The pressure required for Ta3VO10 (Pm) to have a lattice parameter a of 6.59 Å, within a tolerance of 0.01 Å, is found through a series of LDA calculations in VASP. Runs can be carried out at 0, 3, 6 and 9 GPa, and at no other setting.

The first run, at 9 GPa, gives 6.29 Å. The value obtained so far is too low. Since pressure usually shortens the lattice parameters, the next run uses 6 GPa, which gives 6.37 Å. A straight line through the last two runs reaches the target at about -2.2 GPa. The nearest available setting is 0 GPa, which gives 6.58 Å. This value lies within the tolerance of the target, so the search stops here.